Screening crystals that contain tungsten for a given formation energy

We searched 13 crystals that contain tungsten for one with a formation energy of -2.5760 eV/atom, to within 0.1000 eV/atom. Candidates were calculated one after the other with PBEsol in SIESTA. Earlier calculations give the mean nearest-neighbour distance of every candidate. These values are collected in the table below.

| candidate | structure | mean nearest-neighbour distance (Å) |
|---|---|---|
| WSiGe | Cm | 2.6283 |
| WMo | CsCl type | 2.7263 |
| Ba2WO5 | Pnma | 2.0990 |
| HfWC2 | R-3m | 2.2138 |
| W3Mo | P2/m | 2.7265 |
| TaWC | P3m1 | 2.1377 |
| Zr2V3W4Mo | Cmm2 | 2.6151 |
| NaCrWS4 | P2/m | 2.4341 |
| TaNbW2 | Pmmm | 2.7738 |
| AlW3MoS8 | R3m | 2.3230 |
| Ba2ZnWO6 | Fm-3m | 2.1382 |
| TiTaAl9W | Fmm2 | 2.6801 |
| TiWC2 | R-3m | 2.1564 |

For crystals that contain tungsten, earlier results indicate that the formation energy is mostly higher where the mean nearest-neighbour distance is larger. The choice of candidates follows this trend.

We started with W3Mo, which gives -0.0029 eV/atom.

This is too high, so the next candidate should have a smaller mean nearest-neighbour distance. We chose TaWC, with a mean nearest-neighbour distance of 2.1377 Å, which gives -0.4181 eV/atom.

Too high a value calls for a smaller mean nearest-neighbour distance. The next candidate is Ba2WO5, at 2.0990 Å, and it gives -2.9350 eV/atom.

We ended the search at this point. Both the values obtained so far and the rule used to pick candidates indicate that the wanted crystal should have a mean nearest-neighbour distance between 2.0990 Å and 2.1377 Å. No candidate left untried lies in this window. The nearest value came from Ba2WO5 (-2.9350 eV/atom).